# Search over pressure for the density of Mn3Fe3GeSn (P-6m2)

Target: density of 9.05 g/cm³ for Mn3Fe3GeSn (P-6m2), within 0.02 g/cm³. Setting to vary: pressure. Calculations with PBEsol in VASP. Settings are limited to 0, 2.5, 5 and 10 GPa. Other values cannot be run.

Initial setting 0 GPa. Got 8.83 g/cm³.

The result is too low. From physics, pressure raises the density. So the search goes to 5 GPa. It gives 9.06 g/cm³.

This meets the target of 9.05 g/cm³. Done after two runs.

For exactly 9.05 g/cm³, interpolation gives about 4.78 GPa.